This search uses HSE06+D3 in VASP to find the share of Sb replaced by Bi at which Sb2Te2Se (R-3m) reaches a lattice parameter b of 4.191 Å within 0.005 Å. Keep in mind that the search is limited to the settings 0, 25, 50, 75 and 100 %, because runs can only be carried out at these.

The first run, at 50 %, gives 4.231 Å. We are above the target. To learn which way to go, we need a second run, and at 75 % it gives 4.261 Å. A straight line through the last two runs reaches the target at about 17 %. The nearest available setting is 25 %, which gives 4.200 Å. That was a step the right way, yet too small. The next run is further on, at 0 %, and it yields 4.175 Å. The target of 4.191 Å falls between the results of the neighbouring settings 0 % and 25 %. Because neither result is within the tolerance and there is nothing in between to try, the search ends here. The closest result, 4.200 Å, comes from 25 %. A straight-line estimate between the two gives about 16 %.